The aim is to find, among 13 films that contain selenium, a crystal with an ionisation energy of 6.35 eV within 0.06 eV. Candidates are calculated one after another with HSEsol in VASP. Before these calculations, all structures were relaxed with PBEsol.

Earlier calculations give the band gap for every candidate, as shown in the table.

| candidate | crystal structure | film | band gap (eV) |
|---|---|---|---|
| Zn2SeS(11-20) | R3m | 5.8 Å | 3.036 |
| Zn3Hg3Se4S2(100) | – | 11 Å, S at the surface | 1.767 |
| Ge5Te2Se2S(010) | Cm | 4.0 Å | 1.940 |
| MgHgTeSe(11-20) | P3m1 | 6.7 Å | 2.304 |
| SnPbSe2(11-20) | R-3m | 4.3 Å | 1.736 |
| AgAuSe2(010) | – | 8 Å, Ag at the surface | 0.626 |
| Pb4TeSe3(100) | C2/m | 21.4 Å | 0.927 |
| Zn2TeSe(11-20) | P3m1 | 8.3 Å | 2.832 |
| CdPbTeSe(11-20) | P3m1 | 6.9 Å | 2.173 |
| Pb2TeSe(010) | – | 8 Å, Se at the surface | 0.913 |
| Pb5Te4Se(11-20) | R-3m | 4.5 Å | 1.606 |
| CsKSe(110) | half-Heusler | 14.2 Å | 2.425 |
| TaAlSeO3(001) | – | 10 Å, Se at the surface | 1.892 |

Earlier results indicate that, for films that contain selenium, the ionisation energy is mostly higher where the band gap is larger. The choice of candidates follows this pattern.

The first candidate is Pb4TeSe3(100), and its ionisation energy comes out as 5.41 eV. To bring the value up, the search moves to a larger band gap. With 1.940 eV, Ge5Te2Se2S(010) is chosen, and it gives 5.48 eV. The value falls short of the target, so the next choice is Zn2TeSe(11-20), whose band gap is larger at 2.832 eV. Its result is 6.10 eV. Since the value is too low, we turn to Zn2SeS(11-20), with a larger band gap of 3.036 eV. The result is 6.51 eV. The search ends here without a match. From the results so far and the rule that guided the search, the wanted crystal should have a band gap between 2.832 eV and 3.036 eV, but none of the untried candidates falls in that range. The closest result came from Zn2SeS(11-20), at 6.51 eV.